For FeCo (CsCl type), the strain along [110] under uniaxial stress was varied to bring the density to 8.404 g/cm³, within 0.005 g/cm³. Each run was a PBE calculation in VASP. For this question, the available settings were -3, -2, -1 and 0 %, and each run used one of these values.

I started at -2 %, which gave 8.373 g/cm³.

At this point the value was too low. From physics, stretching a crystal usually lowers its density. Following this, -3 % was run next and gave 8.403 g/cm³.

This was within the tolerance of the target, so the search ended.